The task is to find the strain along [001] under uniaxial stress at which Ni3Si2Ge (Pm) has a transverse strain of 0.42 %, within 0.10 %. The calculations use LDA in CP2K 2026.2. Results can be obtained at -2, -1, +1 and +2 % only.

A first calculation at +2 % yields −0.93 %. So far the value is too low. It is known that a crystal that is stretched in one direction usually shrinks across it. This points to +1 % as the next setting. The result is −0.46 %.

A linear estimate from the last two runs puts the target at about −0.9 %. The closest setting on offer is −1 %. It gives 0.41 %. This is within the tolerance. The search ends.

All runs are listed below in the order they were made.

| strain (%) | transverse strain (%) |
|---|---|
| 2 | −0.93 |
| 1 | −0.46 |
| −1 | 0.41 |